For TiNbN2 (I4_1/amd) we are looking for the thickness of a film with (001) faces that gives a work function of 2.759 eV, with a tolerance of 0.020 eV. The calculations use PBE in SIESTA. These calculations use structures that were relaxed with a different method, PBEsol. The list of possible settings is short: 4.3, 6.4, 8.6 and 10.7 Å. Nothing outside that list can be run.

A first run at 6.4 Å gives 2.596 eV. Too low so far, and one run doesn't tell us the direction. We try 8.6 Å next and get 2.747 eV. That is within the tolerance, and the search stops after two runs.